Which of these 12 crystals that contain lanthanum has a band gap of 4.03 eV, within 0.20 eV? The band gap is calculated with r2SCAN+rVV10 in VASP 6.6.1, one candidate at a time. The mean nearest-neighbour distance of each candidate comes from earlier calculations and is collected in the following table.

```
candidate	structure	mean nearest-neighbour distance (Å)
LaAlPbO4	I4mm	2.09
LaPbPI2	P-6m2	3.10
LaAl3Au	I4mm	2.67
La2Se3	R-3m	2.95
LaYAl2O6	P-3m1	1.94
CsKLaAgCl6	F-43m	2.91
LaYO3	P3m1	2.32
La2AlGa3Ni2	Amm2	2.63
LaPd2Ge2	I4/mmm	2.68
LaCu	CsCl type	3.14
LaAlO3	P3m1	2.03
LaCd	CsCl type	3.39
```

As a guide, earlier results show that crystals that contain lanthanum with a larger mean nearest-neighbour distance mostly have a smaller band gap.

1. The first crystal calculated is LaAl3Au. Its band gap is 0.00 eV.
2. That is too low, so the next candidate has a smaller mean nearest-neighbour distance: LaYAl2O6, with 1.94 Å. It gives 4.12 eV.

So this is the crystal in question, and the search stops after two runs.